### The minimum direct gap of Al3BN4 (P3m1) as we varied the pressure

The question was at which pressure the minimum direct gap of Al3BN4 (P3m1) would reach 4.80 eV, within 0.01 eV, and we answered it with PBE calculations in CP2K. The geometries came from an earlier relaxation with LDA. Only the settings 0, 2, 4 and 6 GPa are admissible for the calculations.

We opened with a run at 0 GPa. It returned 4.72 eV. That first run, at the outermost setting, gave a value that was too low. Nothing lay past it, so we went the other way to 2 GPa, and the result was 4.80 eV. That fell inside the tolerance, and we were done after two runs.